This section describes how I searched for the biaxial strain in the (001) plane at which the mean nearest-neighbour distance of KZnF3 (cubic perovskite) equals 2.2005 Å within 0.0005 Å, with calculations at the PBEsol level in SIESTA. Only -0.5, 0, +0.5 and +1 % can be used as settings.

At 0 %, the first calculation yields 2.1989 Å. I found the value to be too low. As stretching a crystal usually moves its atoms apart, the next setting to try was +0.5 %, and it gave 2.2006 Å. This falls within the tolerance, which ends the search after two runs.